The question here is at which pressure the lattice parameter c of CoBiO3 (P4mm) reaches 4.06 Å, to within 0.03 Å. We answer it with PBEsol calculations in GPAW. We can run calculations at 0, 5, 10 and 15 GPa and at no other settings.

Starting at 5 GPa, the result is 3.98 Å.

The current value is too low. It is known that pressure usually shortens the lattice parameters, so 0 GPa is the sensible next step. The run at 0 GPa gives 4.12 Å. The search ends without a match. 0 GPa and 5 GPa are adjacent settings whose results bracket 4.06 Å, yet both fall outside the tolerance. 0 GPa comes closest, giving 4.12 Å. Interpolating linearly between them puts the target at roughly 2.1 GPa.